Finding the strain along [0001] under uniaxial stress that gives Mo2Te3Se (P3m1) the band gap we want

Suppose we want the band gap of Mo2Te3Se (P3m1) to be 0.39 eV, give or take 0.01 eV. What strain along [0001] under uniaxial stress is needed? Calculations with LDA (VWN), using FLEUR MaX-R8.1, will tell us. A separate method, rev-vdW-DF2, was used to relax the crystal structures before these calculations were run. Only the following settings are available for the runs: -3, -2, -1 and 0 %.

Starting at 0 %, we obtain 0.55 eV. Our first run sat at one end of the range of settings, and the value it gave was too high. The only way forward is towards the other end, so we try −1 % next and obtain 0.49 eV. Fitting a straight line to the last two runs puts the target at about −2.7 %. Running at the nearest available setting, −3 %, we obtain 0.37 eV. Since the target falls between the values at −3 % and −1 %, the next run is at −2 %, in between. This gives 0.43 eV. The settings −3 % and −2 % are neighbours, and the target of 0.39 eV lies between their results, but neither result is within the tolerance. The closest is −3 %, with 0.37 eV. A straight line between the two results would reach the target at about −2.7 %.